### Density across crystals that contain titanium: search for a target value

Sought here is a crystal among 10 crystals that contain titanium with a density of 4.84 g/cm³, within 0.10 g/cm³. Values come from PBE+D3(BJ) in the unnamed plane-wave code, one candidate at a time. Each candidate's mean atomic mass is known in advance and listed below.

```json
[
  {"candidate": "Ti3Te2S4", "structure": "P-3m1", "mean atomic mass (u)": 59},
  {"candidate": "Ti3SeS5", "structure": "P3m1", "mean atomic mass (u)": 43},
  {"candidate": "NaTiWO4", "structure": "P3m1", "mean atomic mass (u)": 46},
  {"candidate": "Ti5Se3S7", "structure": "P3m1", "mean atomic mass (u)": 47},
  {"candidate": "TiNbSnSe6", "structure": "Cm", "mean atomic mass (u)": 81},
  {"candidate": "HfTiV2Zn12", "structure": "I4/mmm", "mean atomic mass (u)": 70},
  {"candidate": "ZrTiTe2N", "structure": "R3m", "mean atomic mass (u)": 82},
  {"candidate": "HfTiSe2S2", "structure": "P2/m", "mean atomic mass (u)": 75},
  {"candidate": "Zr2TiSnN4Cl4", "structure": "Fmm2", "mean atomic mass (u)": 46},
  {"candidate": "Ti3W2MoSe12", "structure": "P-62m", "mean atomic mass (u)": 86}
]
```

Among crystals that contain titanium, earlier results show that a higher mean atomic mass mostly goes with a higher density, and the choice follows this.

For TiNbSnSe6, the first candidate, the density is 6.01 g/cm³.

With the value too high, HfTiV2Zn12 is tried next for its lower mean atomic mass of 70 u. Result: 8.14 g/cm³.

This time the rule fails: HfTiV2Zn12 moves away from the target, so more than mean atomic mass is at play. The search proceeds. Since the result exceeds the target, Ti3SeS5 follows, with a lower mean atomic mass of 43 u, and yields 3.84 g/cm³.

From the last two results, a straight line points to a mean atomic mass near 49 u. Running Ti5Se3S7, at 47 u, gives 4.15 g/cm³.

Drawing a straight line through the last two points suggests a mean atomic mass of roughly 56 u, so Ti3Te2S4 (59 u) is next. It gives 4.83 g/cm³.

The search ends here, after five runs: this crystal meets the target, 4.84 g/cm³.